The question here is at which share of In replaced by Pb the lattice parameter a of InAs (zinc blende) reaches 6.1378 Å, within 0.0060 Å. Calculations with PBEsol in GPAW are used to answer it. Calculations are available only at the following settings: 0, 6.25, 12.5 and 25 %.

We begin at 6.25 % and obtain 6.1065 Å.

Being below the target, this result calls for a second run to find the trend. At 0 % we obtain 6.0779 Å.

The last two runs, joined by a straight line, suggest about 13.1 %. We therefore try 12.5 %, the nearest available setting, which gives 6.1356 Å.

The result lies within the tolerance of the target value, so no further runs are needed.